This section searches 13 crystals of space group P4/mmm for one with a Fermi velocity of 4.65 ×10⁵ m/s within 0.20 ×10⁵ m/s. Each candidate's Fermi velocity is calculated in turn with PBE, using Quantum ESPRESSO 7.5.

The candidates and their volume per atom, as obtained in earlier calculations, are tabulated below.

| candidate | volume per atom (Å³) |
|---|---|
| IrRu | 14.1 |
| PtW | 15.6 |
| Co2NiPt | 12.2 |
| Al2CoRu | 12.6 |
| MnCrTe2 | 23.8 |
| Al2CuRh | 13.5 |
| SiH2S | 12.5 |
| ZrCoSi2 | 14.3 |
| FePt | 14.0 |
| CuPbPF | 19.6 |
| LiCoO2 | 8.2 |
| InAuO | 18.2 |
| Zr2SN | 15.0 |

In earlier work on crystals of space group P4/mmm, those with a larger volume per atom were mostly found to have a higher Fermi velocity. Candidates are picked with this in mind.

ZrCoSi2 is taken first, and its Fermi velocity is 3.86 ×10⁵ m/s.

With the value below the target, a candidate with a larger volume per atom is needed, and PtW (15.6 Å³) gives 4.58 ×10⁵ m/s.

This is the crystal that was sought, and the search ends here.